## Choosing the share of Ga replaced by Al for a wanted lattice parameter a of ZnGa4CdO8 (F-43m)

Target: a lattice parameter a of 8.3578 Å for ZnGa4CdO8 (F-43m), within 0.0100 Å. The share of Ga replaced by Al is varied in PBEsol+U runs with VASP 6.6.1. The only available settings are 0, 25, 50, 75 and 100 %.

The first run, at 25 %, gives 8.4215 Å.

Too high. One run gives no direction, so the second is at 0 %, giving 8.4827 Å.

Drawing a straight line through the last two results puts the target near 51 %. The closest available setting is 50 %, which gives 8.3597 Å.

This meets the target of 8.3578 Å within tolerance, and no further runs are needed.